The aim here is to find which of 14 crystals that contain lead has a band gap of 0.95 eV within 0.10 eV, calculating the band gap with PW91 in PySCF for one candidate at a time. The crystal structures used here had been relaxed beforehand with PBEsol.

The candidates are listed below together with their mean atomic mass, known in advance.

| candidate | structure | mean atomic mass (u) |
|---|---|---|
| BaZr2PbO6 | Pmm2 | 62.3 |
| Pb4Se3S | I4/mmm | 137.2 |
| SrTi2PbO6 | Fm-3m | 48.7 |
| SiGe2Pb | P3m1 | 95.1 |
| PbCl2 | rutile | 92.7 |
| Pb4Se3S | Imma | 137.2 |
| ZrTi2Pb3O9 | P4/mmm | 63.5 |
| PbS | rock salt | 119.6 |
| RuPbO3 | cubic perovskite | 71.3 |
| NbCrPb | P-62m | 117.4 |
| TiSnPb2O6 | Pmm2 | 67.7 |
| TiSnPb2O6 | P4/mmm | 67.7 |
| BaSn2PbO6 | P4/mmm | 67.8 |
| BaSn2PbSe6 | P4/mmm | 105.6 |

For crystals that contain lead, previous results indicate that the band gap is mostly smaller when the mean atomic mass is higher, and the search made use of this.

Starting with SrTi2PbO6, the calculation yields 1.87 eV. Since the result lies above the target, the next candidate has a higher mean atomic mass. It is RuPbO3, at 71.3 u, and it gives 0.00 eV. From a straight line through the last two results, the target should lie at a mean atomic mass of about 59.8 u. Among the remaining crystals, BaZr2PbO6, at 62.3 u, is closest and gives 3.35 eV. Drawing a straight line through the last two points gives a mean atomic mass of roughly 68.7 u for the target, and the nearest remaining candidate, BaSn2PbO6 (67.8 u), yields 0.96 eV. The value is close enough to 0.95 eV to identify this crystal as the one sought, after four runs.